This search determines the biaxial strain in the (100) plane that brings the density of HfTiMo2Si8 (Pm) to 6.206 g/cm³, within 0.010 g/cm³. Calculations use PBEsol and are performed in the unnamed plane-wave code. Runs are available only at the following settings: -1.6, -0.8, 0, +0.8 and +1.6 %.

The first run is made at 0 % and gives 6.150 g/cm³. The current result is too low. It is known that stretching a crystal usually lowers its density. Accordingly, -0.8 % is chosen next. Result: 6.201 g/cm³. This meets the target within the tolerance, which concludes the search.